A bulk modulus of 182.2 GPa, within 6.0 GPa, is to be found among 12 crystals of three elements. Calculations with PET-OMat-S+D3(BJ) in UPET 0.3.1 are carried out for one candidate at a time. From earlier calculations, the mean nearest-neighbour distance is known for each of the candidates. The table below gives these values.

```
candidate,mean nearest-neighbour distance (Å)
Sb4Te3S3 (Cm),2.8006
CdHg3I8 (P-42m),2.8299
Sb4Te3Se3 (Pm),2.7750
Ga3In5S8 (Cm),2.4202
KAgBr2 (P4/mmm),3.0503
Zn4Te3Se (P-43m),2.5436
Sb4TeSe5 (Cm),2.8496
ZrPtGe (half-Heusler),2.6610
MgZrN2 (R-3m),2.2292
ZnHgSe2 (Cm),2.5114
Rb2SnBr6 (Fm-3m),2.8918
In2Se2S (P-3m1),2.6867
```

The selection makes use of the observation, from earlier results for crystals of three elements, that a larger mean nearest-neighbour distance is mostly accompanied by a lower bulk modulus.

The search begins with Sb4Te3S3, and its bulk modulus is found to be 29.2 GPa. To raise the result, a crystal with a smaller mean nearest-neighbour distance is required, and MgZrN2, with 2.2292 Å, is selected. It gives 185.6 GPa. With this, the crystal that was sought has been found.